In this example we have 9 crystals that contain rubidium and want to find one whose minimum direct gap is 3.32 eV, within 0.10 eV. The minimum direct gap is calculated for one candidate at a time, using HSE06@PBE in GPAW. For these calculations we started from crystal structures that had been relaxed with r2SCAN.

We already know the mean atomic mass for all candidates, and it is listed below.

| candidate | structure | mean atomic mass (u) |
|---|---|---|
| Rb2Se | antifluorite | 83.3 |
| Rb2S | antifluorite | 67.7 |
| CsRbZrF6 | P-3m1 | 47.1 |
| RbO | P6_3/mmc | 50.7 |
| Rb6Br4O | R-3c | 77.1 |
| RbHf2GaO6 | P4/mmm | 60.8 |
| RbSb2 | C2/m | 109.7 |
| Rb2AgBiBr6 | Fm-3m | 96.7 |
| Cs2RbBiF6 | Fm-3m | 67.4 |

Earlier work on crystals that contain rubidium shows a trend that helps here, since a higher mean atomic mass tends to come with a smaller minimum direct gap. Following this trend, we can pick the next candidate more sensibly. We begin with CsRbZrF6, whose minimum direct gap comes out as 9.55 eV. Since the result is too high, the next candidate should have a higher mean atomic mass. Rb2AgBiBr6, at 96.7 u, gives 3.24 eV. Since this result falls within the tolerance, we have found the crystal that matches 3.32 eV, after two runs.